One candidate at a time, the shear modulus is calculated with PET-OMat-S in UPET 0.3.1 until one of 10 crystals that contain niobium gives 57.89 GPa within 5.00 GPa. Volume per atom of each candidate, from earlier calculations:

```
candidate   structure  volume per atom (Å³)
NbBiO4           Cmmm                14.654
TaNb4N5          R-3m                11.032
TiNbVSi6           P2                13.945
NbMnSn2          P2_1                19.583
Nb6BiSb          Pm-3                19.220
Ta2NbMo2C5     I4/mmm                10.945
Ta4Nb2CN5          Pm                11.704
Ta3NbC4          C2/m                11.278
Ti6TaNbSi8       Fmmm                15.051
NbVN2            Imm2                 9.936
```

Earlier results for crystals that contain niobium show that a larger volume per atom mostly goes with a lower shear modulus. This guides the choice of the next candidate.

Starting with Ti6TaNbSi8, the shear modulus comes out as 52.54 GPa. Being below the target, this result points to a crystal with a smaller volume per atom. TiNbVSi6, whose volume per atom is 13.945 Å³, gives 116.92 GPa. Linear estimate from the last two results: volume per atom about 14.959 Å³. Closest remaining candidate NbBiO4 (14.654 Å³) gives 60.62 GPa. The target was 57.89 GPa, and this crystal meets it. Search stopped after three runs.